**Finding the share of Nb replaced by W at which NbC (rock salt) reaches a given density of states near the Fermi level**

Question: which share of Nb replaced by W gives NbC (rock salt) a density of states near the Fermi level of 0.42 states/eV per atom, to within 0.01 states/eV per atom? Runs with VASP at the RPBE level settle it. The possible settings are 0, 37.5, 50, 87.5 and 100 %, and no others.

The run at 87.5 % comes first and gives 0.50 states/eV per atom. The value is too high. With only one point, the direction is unclear, so we try 37.5 %, which gives 0.43 states/eV per atom. That is within tolerance, so no further run is needed. The search took two runs.